# Finding the pressure that gives AlCo (CsCl type) a chosen volume per atom

For AlCo (CsCl type), we search for the pressure that brings the volume per atom to 10.241 Å³, accepting any result within 0.040 Å³. All runs use EAM in LAMMPS 22 Jul 2025. Runs are available at 0, 3, 6 and 12 GPa and at no other settings.

The search opens with a run at 0 GPa, which gives 10.938 Å³.

The value obtained so far is too high. Since pressure lowers the volume per atom, the next run uses 3 GPa, which gives 10.736 Å³.

The linear estimate from the last two runs is about 10.4 GPa. The nearest setting we can use is 12 GPa, and it gives 10.233 Å³.

With this result inside the tolerance, we stop after three runs.